**Which of the crystals of space group Cmmm has the wanted band gap**

Among 11 crystals of space group Cmmm, we look for one whose band gap is 5.1 eV, allowing 0.2 eV. Each candidate's band gap is calculated in turn using HSE06@PBE in GPAW 26.7.0. Before these calculations, the structures were relaxed with PBEsol, which is not the method used for the values themselves.

Each candidate's mean atomic mass is known already. These values are listed below.

```
candidate    mean atomic mass (u)
Cs2Pb2BrCl5                  93.7
Cs2Sn2BrCl5                  76.0
Cs2Ge2BrCl5                  66.8
La2YAl3O9                    39.4
Mg4TeSeS2                    46.0
Zr2SiGeO8                    34.3
SnTeO4                       51.7
AuAsF4                       58.0
TlBiBr4                     122.2
Al7InN8                      26.0
Mg3ZnF8                      24.2
```

Earlier results for crystals of space group Cmmm show that those with a higher mean atomic mass mostly have a smaller band gap, and we use this to guide the choice of the next candidate.

1. For the first candidate, AuAsF4, the calculation gives 1.7 eV.
2. The value is too low. A lower mean atomic mass should help, so we take Al7InN8, whose mean atomic mass is 26.0 u, and obtain 5.1 eV.

This is the crystal we were looking for, so the search ends here after two runs.